# Matching a wanted formation energy among crystals of space group R3 that contain silicon

We have 12 crystals of space group R3 that contain silicon and want one with a formation energy of −0.68 eV/atom, give or take 0.09 eV/atom. Each candidate gets its own PBEsol calculation in VASP. The table below shows the volume per atom of every candidate, taken from earlier calculations.

```
candidate      volume per atom (Å³)
Co3IrSi4                      11.31
Ir4Si3Ge                      13.52
Mg2SiSnO6                      9.83
Ru4SiC3                       11.31
Ni6IrRuSi6Ge2                 11.94
Ru4SiGe3                      13.80
Ru4SiSn3                      15.98
ZrCu2SiO6                      9.92
Cd2SiSnO6                     11.68
Si7Sn                         19.28
Ru4SiPb3                      17.24
SiBPN4                        11.81
```

Earlier data on crystals of space group R3 that contain silicon suggest that the volume per atom and the formation energy rise together: a larger volume per atom mostly comes with a higher formation energy. The choice of candidates follows this.

First up is Ru4SiGe3, yielding −0.40 eV/atom. That is too high, so we pick a crystal with a smaller volume per atom: Ir4Si3Ge, with 13.52 Å³. It gives −0.53 eV/atom. Since the value lies above the target, we choose Ni6IrRuSi6Ge2 for its smaller volume per atom, 11.94 Å³. Its result is −0.50 eV/atom. The value for Ni6IrRuSi6Ge2 moves the wrong way. Other factors besides the volume per atom are at work, so we keep searching. Since the value lies above the target, we choose Co3IrSi4 for its smaller volume per atom, 11.31 Å³. Its result is −0.70 eV/atom. The result for Co3IrSi4, −0.70 eV/atom, meets the target, and the search ends after four runs.